## Setting the lattice parameter b of AlBN2 (Pmm2) by varying the pressure

In this section I look for the pressure that brings the lattice parameter b of AlBN2 (Pmm2) to 5.609 Å, within 0.040 Å, with calculations done in VASP at the rev-vdW-DF2 level. Only the settings 0, 2, 4, 6 and 8 GPa were available for the runs.

At 0 GPa, the first calculation gives 6.233 Å. Physics gives a clear hint here: pressure usually shortens the lattice parameters. With the value too high, the next setting to try was 4 GPa, and it produced 5.763 Å. The last two runs give a straight line that meets the target at roughly 5.3 GPa, and the run at the closest available setting, 6 GPa, gives 5.617 Å. This is close enough to the target of 5.609 Å, so the search ended after three runs.

For reference, every run from this search is collected in the following table, in the order they were made.

| pressure (GPa) | b (Å) |
|---|---|
| 0 | 6.233 |
| 4 | 5.763 |
| 6 | 5.617 |